Among 10 selenium-doped crystals that contain oxygen, the one with a gap between filled and empty levels of 1.597 eV, within 0.080 eV, is sought. The gap between filled and empty levels is calculated with r2SCAN in VASP 6.6.1 for one candidate at a time. Below, each candidate is listed with its distance to the site's neighbours from earlier calculations.

| candidate | crystal structure | defect | mean distance to neighbours (Å) |
|---|---|---|---|
| CaWO4 | I4_1/a | Se-doped, cell of 24 atoms | 2.33 |
| Na3ClO | Pm-3m | Se-doped, cell of 40 atoms | 3.09 |
| Y2Ti2O7 | Fd-3m | Se-doped, cell of 44 atoms | 2.59 |
| AlCuO2 | P6_3/mmc | Se-doped, cell of 32 atoms | 2.40 |
| Mg2GeO4 | spinel | Se-doped, cell of 56 atoms | 2.18 |
| Al4Bi2O9 | Pbam | Se-doped, cell of 30 atoms | 2.46 |
| AlAgO2 | P6_3/mmc | Se-doped, cell of 32 atoms | 2.37 |
| MgO2 | Pa-3 | Se-doped, cell of 48 atoms | 1.81 |
| LaCuSO | P4/nmm | Se-doped, cell of 32 atoms | 2.54 |
| Si3Bi2O9 | P6_3/m | Se-doped, cell of 28 atoms | 2.24 |

For selenium-doped crystals that contain oxygen, it is known from earlier results that a larger distance to the site's neighbours is mostly accompanied by a smaller gap between filled and empty levels. This trend is used to select the next candidate.

The first candidate is Se-doped MgO2, for which a gap between filled and empty levels of 3.460 eV is obtained. This result is above the target, so a crystal with a larger distance to the site's neighbours is taken next: Se-doped AlCuO2, whose distance to the site's neighbours is 2.40 Å. It gives 1.486 eV. A linear estimate from the last two results places the target near a distance to the site's neighbours of 2.37 Å. The closest remaining candidate is Se-doped AlAgO2, at 2.37 Å, which yields 1.553 eV. The search ends here, since this crystal reaches the target of 1.597 eV within the tolerance after three runs.